This memo tracks a search: for AlSb (zinc blende), what share of Sb replaced by As brings the shear modulus to 32.1 GPa within 0.6 GPa? Each run uses r2SCAN in VASP. For this study, runs are limited to 0, 25, 50, 75 and 100 %, with nothing in between.

At 75 %, the first result is 41.3 GPa. Too high so far. One run is not enough to know which way to go, so a second one at 25 % follows, giving 34.9 GPa. A straight line through the last two runs reaches the target at about 3 %. The nearest available setting is 0 %, which gives 32.3 GPa. That is inside the tolerance, so the search stops here after three runs.